**Selection from platinum-doped crystals by change in volume per atom**

Which of 16 platinum-doped crystals has a change in volume per atom of 2.5 %, within 0.1 %? Candidates are calculated one after another with PBEsol in VASP. Values of distance to the site's neighbours already calculated for the candidates are collected in the following table.

```
candidate   crystal structure                                                                 defect  mean distance to neighbours (Å)
NiWO4                    P2/c                                             Pt-doped, cell of 24 atoms                             2.05
CoNi3Si8                 Pmmm                                             Pt-doped, cell of 24 atoms                             2.46
Ti2NbAlCo8               Pmm2                                             Pt-doped, cell of 24 atoms                             2.46
Na2SO4                   Fddd                                             Pt-doped, cell of 28 atoms                             2.53
Co2Mo             cubic Laves                                             Pt-doped, cell of 24 atoms                             2.40
RuSn2                  I4/mcm                                             Pt-doped, cell of 24 atoms                             2.83
CuPd                CsCl type                                             Pt-doped, cell of 32 atoms                             2.63
LiZn3SbO6                R-3c                                             Pt-doped, cell of 44 atoms                             2.41
AlAgTe2                    Pm                                             Pt-doped, cell of 32 atoms                             2.60
PdAs2                    Pa-3                                             Pt-doped, cell of 24 atoms                             2.50
FeCo                CsCl type                                             Pt-doped, cell of 32 atoms                             2.53
CuAuSb2                 P-3m1                                             Pt-doped, cell of 36 atoms                             2.76
Cd3Au              Cu3Au type                                             Pt-doped, cell of 32 atoms                             2.96
Al2O3                    R-3c                                             Pt-doped, cell of 40 atoms                             2.08
CuAu3              Cu3Au type                                             Pt-doped, cell of 32 atoms                             2.85
NaRhO2                   R-3m  Pt-doped, +0.75% biaxial strain in the (0001) plane, cell of 28 atoms                             2.12
```

The choice is guided by a trend seen in earlier results for platinum-doped crystals: as the distance to the site's neighbours rises, the change in volume per atom mostly falls.

Pt-doped Na2SO4 is calculated first, giving 0.5 %. Too low. A smaller distance to the site's neighbours is chosen next, that of Pt-doped Al2O3 (2.08 Å), which yields 2.6 %. With two runs made in total, this crystal is identified as the one sought.